At which pressure does NbAs (I4_1md) attain a transverse speed of sound of 3.11 km/s within 0.01 km/s? I address this question with PET-OMAD-S in UPET. Only the settings 0, 2.5, 5 and 10 GPa could be computed, so the answer has to be chosen from among them.

A first calculation at 0 GPa results in 3.05 km/s. My first result, obtained at one limit of the settings, was below the target. With only one direction left to explore, I ran 5 GPa next and obtained 3.11 km/s. This is close enough to 3.11 km/s to meet the tolerance, and I stopped there.